Screening crystals that contain zirconium for a target density of states near the Fermi level

Among 13 crystals that contain zirconium, one with a density of states near the Fermi level of 1.3 states/eV per atom, within 0.1 states/eV per atom, is sought. Calculations with PBE in ABINIT are run one candidate at a time. The structures used here were relaxed with PBEsol before these calculations were made.

The following table lists the candidates with their mean atomic mass, known beforehand.

| candidate | mean atomic mass (u) |
|---|---|
| ZrHgH6 (R-3m) | 37 |
| Zr4AlGe (P-6m2) | 77 |
| Zr2Mo2C3N (R-3m) | 53 |
| ZrIn (CsCl type) | 103 |
| ZrB2 (P6/mmm) | 38 |
| ZrNbN (P3m1) | 66 |
| ZrMoC (P31m) | 66 |
| ZrMoN (P3m1) | 67 |
| ZrVN2 (P-3m1) | 43 |
| ZrS (rock salt) | 62 |
| ZrNbC2 (R-3m) | 52 |
| ZrTa3Si4 (Pm) | 93 |
| ZrTiSi2 (Pmmm) | 49 |

Among crystals that contain zirconium, a higher mean atomic mass mostly goes with a higher density of states near the Fermi level. This follows from earlier results and guides the search.

1. The search begins with Zr4AlGe. Its density of states near the Fermi level is 0.7 states/eV per atom.
2. The result is below the target. The next choice is ZrIn, with a higher mean atomic mass of 103 u. It gives 1.3 states/eV per atom.

This matches the target of 1.3 states/eV per atom. The search stops with this crystal.